At which biaxial strain in the (001) plane does the density of BN (zinc blende) come to 3.357 g/cm³, within 0.010 g/cm³? This is determined from PBE calculations carried out in Quantum ESPRESSO 7.5. Calculations can be carried out only at -2, -1, 0, +1 and +2 %.

The search begins at +1 %, where the value is 3.409 g/cm³. The current value is too high. It is known that stretching a crystal usually lowers its density. The search therefore moves to +2 %, which yields 3.357 g/cm³. With this result inside the tolerance, the search ends.